Using HSE06 in VASP, we go through 13 crystals that contain oxygen one at a time, looking for a band gap of 6.7 eV within 0.2 eV.

The table below gives the mean atomic mass of each candidate, which is known beforehand.

```
candidate              mean atomic mass (u)
SrBiO3 (C2/m)                         68.92
Ag2HgSiTeSe2O (Cm)                    93.24
Na2InH4ClO4 (P4/nmm)                  22.02
Ba2AlGa3O8 (P3)                       45.63
Ti3SiO8 (P3m1)                        24.97
Ta3NbGa4O16 (C2)                      48.78
ZrSnO4 (I-4m2)                        45.66
TaVBi2O8 (P2/c)                       64.82
Li2O (antifluorite)                    9.96
YCuO2 (R-3m)                          46.11
Mg4Se3O (Pm-3m)                       43.77
MgGa2O4 (spinel)                      32.54
Na4InBH8Cl2O8 (P-4m2)                 17.69
```

Earlier results give a guide for crystals that contain oxygen: when the mean atomic mass is higher, the band gap is mostly smaller.

Our first calculation, for TaVBi2O8, gives 3.9 eV.

Too low, so we move to a lower mean atomic mass and try Ti3SiO8 (24.97 u), which gives 5.1 eV.

Since the result is below the target, we pick Li2O, with a lower mean atomic mass of 9.96 u. Result: 6.7 eV.

That matches 6.7 eV within the tolerance, so this crystal is our answer.